# Steering the mean nearest-neighbour distance of Si2GeSn (P-4m2) with the biaxial strain in the (001) plane

The goal is to find the biaxial strain in the (001) plane at which the mean nearest-neighbour distance of Si2GeSn (P-4m2) comes to 2.4582 Å, give or take 0.0020 Å. The tool for this is LDA, run in VASP 6.6.1. Runs were possible at a fixed set of values, namely -1.5, -0.75, 0, +0.75 and +1.5 %.

The first run, at 0 %, gives 2.4624 Å.

The result is too high. Basic physics says that stretching a crystal usually moves its atoms apart. This makes −0.75 % the sensible next setting. It returns 2.4547 Å. Here the search comes up empty. The target of 2.4582 Å falls between the results of the neighbouring settings −0.75 % and 0 %. Neither one is close enough. −0.75 % comes nearest, with 2.4547 Å. Interpolating in a straight line suggests the target would be reached at about −0.41 %.